For CrN (WC type), the Fermi velocity is to reach 3.308 ×10⁵ m/s, within 0.005 ×10⁵ m/s. The biaxial strain in the (11-20) plane needed for this is found with PBE calculations in GPAW. The calculations cover only the settings -2.4, -1.2, 0, +1.2 and +2.4 %.

Starting at +1.2 %, the value is 3.262 ×10⁵ m/s. This is too low. One run does not show which way to go. So a second run is made at 0 %. It gives 3.287 ×10⁵ m/s. By a linear estimate from the last two runs, the target lies at about -1.0 %. The next run is at -1.2 %, the closest setting. It gives 3.309 ×10⁵ m/s. This is within the tolerance. The search ends here.